The goal is to find the biaxial strain in the (0001) plane that gives CuAgCl2 (P3m1) a volume per atom of 23.634 Å³, within 0.040 Å³. Calculations with PBE in GPAW 26.7.0 are used for this. The set of possible settings is 0, +1.2, +2.4 and +3.6 %, and no others can be run.

The first run, at +2.4 %, gives 23.891 Å³. So far the result is too high. Since stretching a crystal usually gives it more volume, the next setting should be +1.2 %. The run with +1.2 % gives 23.610 Å³. The result matches 23.634 Å³ within the tolerance. So the search stops after two runs. Between the runs, an interpolation puts exactly 23.634 Å³ at about +1.30 %.